### Target ionisation energy: candidates among films with (11-20) faces

The task is to find an ionisation energy of 5.17 eV, within 0.08 eV, among 10 films with (11-20) faces. Candidates are calculated one at a time using HSE06@PBE in GPAW. Structures used here come from earlier relaxations with r2SCAN.

Earlier calculations give the band gap of each candidate:

```
candidate,crystal structure,film,band gap (eV)
BaNa2S2(11-20),P-3m1,13.6 Å,3.42
CdGeO3(11-20),R-3c,7.9 Å,2.44
GeTe(11-20),R3m,4.2 Å,1.03
AlSb(11-20),wurtzite,13.0 Å,1.60
GaAlP2(11-20),P3m1,3.8 Å,2.89
Zn2CdSeS2(11-20),P3m1,3.9 Å,3.45
Na2PdC2(11-20),P-3m1,6.7 Å,1.58
MgPbSeS(11-20),P-6m2,7.9 Å,2.29
HfSiC2(11-20),P3m1,8.4 Å,1.98
CsLuS2(11-20),R-3m,8.1 Å,3.44
```

The choice is guided by earlier results for films with (11-20) faces: where the band gap is larger, the ionisation energy is mostly higher as well.

We begin with GeTe(11-20), which gives 4.89 eV. The value is short of the target, so we pick Na2PdC2(11-20), whose band gap is larger at 1.58 eV. The calculation gives 4.84 eV. Against the rule of thumb, Na2PdC2(11-20) took the value further from the target. The band gap alone does not decide the outcome, and we go on. To raise the value, the next candidate has a larger band gap. This is AlSb(11-20) at 1.60 eV, giving 5.20 eV. This is within the tolerance, so this crystal is the one sought.